Tuning the lattice parameter c of Cu6SeS5 (P3m1) through the pressure

We look for the pressure that gives Cu6SeS5 (P3m1) a lattice parameter c of 16.38 Å, within 0.02 Å, using PET-OMat-S calculations in UPET 0.3.1. The available runs cover 0, 1.5, 3 and 4.5 GPa and nothing in between.

A first run at 3 GPa returns 16.47 Å. So far the result is too high, and pressure usually shortens the lattice parameters. That points the search toward 4.5 GPa, where the value becomes 16.39 Å. With the target reached within the tolerance, no further runs are needed. In total the search took two runs.